### Crystals of four elements screened for a target longitudinal speed of sound

The aim is to identify, among 12 crystals of four elements, one with a longitudinal speed of sound of 3.543 km/s (within 0.100 km/s), calculating candidates one after another with SevenNet-0 in SevenNet 0.13.0. The volume per atom of each candidate, known from earlier calculations, is listed in the following table.

```
candidate          volume per atom (Å³)
LuGaAg2O4 (C2/m)                  14.23
VBi2SbO8 (P-1)                    13.42
Ga4SbAsP2 (P-42m)                 23.29
CoNi4Pt3Si8 (Cm)                  13.38
CaHfO2F2 (R3m)                    12.47
Zn2AlCuTe4 (Ama2)                 28.78
Na2PrTe2F (Cmmm)                  31.96
TiTaCo9W (P4mm)                   11.79
ZnCrAlFe (P4mm)                   12.78
Mg2SiGeAs4 (I-4)                  24.80
Al2GaInO6 (Pm)                    11.11
LaY2AlO6 (Cmc2_1)                 14.15
```

Since, for crystals of four elements, a larger volume per atom has mostly been found together with a lower longitudinal speed of sound, this trend served as a guide for the choice.

Calculation starts with LaY2AlO6, which gives 6.060 km/s.

Too high. A crystal with a larger volume per atom is chosen, Na2PrTe2F (31.96 Å³), and gives 3.519 km/s.

This crystal is therefore the one sought, and the search ends here.